Finding the pressure at which Na2LiSc3S6 (P2/m) reaches the wanted density

My goal was a density of 3.366 g/cm³ for Na2LiSc3S6 (P2/m), within 0.030 g/cm³, by adjusting the pressure. I did the calculations in SIESTA 5.4.2 at the RPBE level. Any run I do has to be at one of 0, 5, 10 and 20 GPa, as no other settings are possible.

I started at 0 GPa and got 2.731 g/cm³. The last result was too low, and since pressure raises the density, 10 GPa was the sensible next setting. That run gave 3.082 g/cm³.

From a linear estimate based on the last two results, the target should lie near 18.1 GPa. I ran the closest available setting, 20 GPa, and got 3.346 g/cm³. Close enough to the target, so I stopped here.